**Finding the biaxial strain in the (001) plane that gives NiCu3 (Pmmm) a chosen density**

This search looks for the biaxial strain in the (001) plane at which the density of NiCu3 (Pmmm) equals 8.98 g/cm³, to within 0.02 g/cm³. All runs are done with MACE-MPA-0 in MACE 0.3.16. A run can be set up at -3.6, -2.4, -1.2 and 0 %, but not at any other setting.

At 0 %, the first value is 8.85 g/cm³.

So far the result is too low. It is known that stretching a crystal usually lowers its density. This points to −1.2 % as the next setting, which gives 8.97 g/cm³.

This is within the tolerance. The search is complete.